# Finding a crystal with a chosen band gap among crystals that contain arsenic

The search covers 14 crystals that contain arsenic. Its aim is a band gap of 1.026 eV, within 0.060 eV. Each step is one calculation with rSCAN in GPAW. Relaxation of the structures was done separately, with r2SCAN. The candidates and their known mean atomic masses are listed below.

```
candidate,mean atomic mass (u)
GaIn5As3P3 (P3m1),80.1
AlGaIn2As4 (P-42m),78.3
Ga2AsN (P-4m2),57.1
Ga4SbAs3 (Pmm2),78.2
Al2BAsP2 (I-4m2),33.6
GaInAsN (P3m1),68.4
Al3SbAsP (P3m1),51.4
In3AsP2 (Cm),80.2
GaInSbAs (Pm),95.3
ScAsO4 (I4_1/amd),30.6
Al3AsSe3 (R3m),56.1
Al2Ga6AsP7 (P3m1),47.8
Ga3InAs4 (P-43m),78.0
In2AsP (P4/mmm),83.9
```

The choice of candidate follows a rule for crystals that contain arsenic. In earlier results, a higher mean atomic mass mostly came with a smaller band gap.

For Al3AsSe3, the first candidate, the band gap is 0.000 eV.

The target is higher. Hence Al2BAsP2 is tried, whose mean atomic mass is lower at 33.6 u. Its value is 1.000 eV.

This crystal meets the target of 1.026 eV. The search ends here.